This search determines the pressure that brings the lattice parameter c of Na2Li2TeSe3 (P3m1) to 10.53 Å, within 0.01 Å. Calculations use PBEsol and are performed in GPAW. Runs are available only at the following settings: 0, 0.5, 1 and 1.5 GPa.

First run: setting 0 GPa, result 10.64 Å. The current result is too high. It is known that pressure usually shortens the lattice parameters. Accordingly, 0.5 GPa is chosen next. Result: 10.58 Å. A straight line through the last two runs reaches the target at about 0.92 GPa. The nearest available setting is 1 GPa, which gives 10.53 Å. This value lies within the tolerance around the target of 10.53 Å, so the search stops here.